### Finding the pressure that gives CuI (zinc blende) a chosen minimum direct gap

At what pressure does CuI (zinc blende) reach a minimum direct gap of 1.707 eV, to within 0.030 eV? Calculations with PBE+D3 in SIESTA 5.4.2 answer this. Only the settings 0, 2, 4 and 8 GPa are available for runs.

We start at 0 GPa, which gives 1.560 eV.

The first run used the setting at one end of the range, and its value came out too low. That leaves only the settings on one side, so 2 GPa is tried next. It gives 1.719 eV. That is close enough to the target of 1.707 eV, and the search stops after two runs.